Question: at which biaxial strain in the (010) plane does the volume per atom of GeSn (Imm2) reach 29.6 Å³, within 0.1 Å³? Calculations with r2SCAN in the unnamed plane-wave code answer it. Runs can be made only at -1, 0, +1 and +2 %. Settings in between cannot be run.

A first calculation at 0 % yields 28.9 Å³. Because stretching a crystal usually gives it more volume and the current value is too low, the next setting to try is +2 %. This yields 29.6 Å³. The target was 29.6 Å³. This result is within the tolerance, so the search ends.